At which pressure does the lattice parameter c of Cd3SbAs (Cmme) reach 6.507 Å, to within 0.010 Å? Calculations with PBEsol in VASP can answer that. Runs are possible at 0, 1.5, 3 and 4.5 GPa, and at no other settings.

To begin with, a calculation at 0 GPa yields 6.693 Å. It is well established that pressure usually shortens the lattice parameters. Given that the current value is too high, 1.5 GPa is the natural next choice, and it yields 6.511 Å. Close enough: the search is complete.